Mean nearest-neighbour distance of Fe2CoPd (P4/mmm) as a function of biaxial strain in the (001) plane

Calculations with PBE in VASP 6.6.1 are carried out at several settings of biaxial strain in the (001) plane in order to determine where the mean nearest-neighbour distance of Fe2CoPd (P4/mmm) reaches 2.504 Å, within 0.001 Å. Calculations are available only at the following settings: -3.6, -2.4, -1.2 and 0 %.

An initial calculation at −1.2 % yields 2.514 Å. With the value too high, the relation that stretching a crystal usually moves its atoms apart determines the side on which to continue. The run at −2.4 % returns 2.509 Å. On a linear estimate from the last two runs, the target lies near −3.6 %. The closest setting available is −3.6 %, and the result there is 2.504 Å. At −3.6 %, the value of 2.504 Å is sufficiently close to 2.504 Å. In total, three runs were needed.